The question is which of 10 crystals that contain lead reaches a formation energy of -2.445 eV/atom, within 0.100 eV/atom. Candidates are calculated one after another using PBEsol in VASP.

The candidates, with volume per atom as known from earlier calculations:

| candidate | volume per atom (Å³) |
|---|---|
| Li2Ta2PbO7 (I4/mmm) | 11.864 |
| HfTi2Pb3O9 (P-3m1) | 12.708 |
| Cs2VPbCl6 (Fm-3m) | 29.064 |
| Ge11Pb3 (R3m) | 26.434 |
| HgPb3S4 (R-3m) | 24.252 |
| ScPb2SbS6 (Fm-3m) | 23.365 |
| NdV2PbO5 (P4/mmm) | 11.905 |
| In2Pb (antifluorite) | 31.760 |
| HfPbBi2O6 (Pmm2) | 16.927 |
| SnPb3Te2Se2 (R3m) | 30.258 |

For crystals that contain lead, earlier calculations found a higher formation energy mostly where the volume per atom is larger. The next candidate is picked on that basis.

The first candidate is Cs2VPbCl6. Its formation energy comes out as -1.545 eV/atom. Since the value is too high, ScPb2SbS6 is tried next for its smaller volume per atom of 23.365 Å³. It gives -0.419 eV/atom. ScPb2SbS6 breaks the rule of thumb: its result lies further from the target. The volume per atom does not settle everything, and the search continues. Since the value is too high, Li2Ta2PbO7 is tried next for its smaller volume per atom of 11.864 Å³. It gives -2.515 eV/atom. That matches the target of -2.445 eV/atom within the tolerance. Search done after three runs.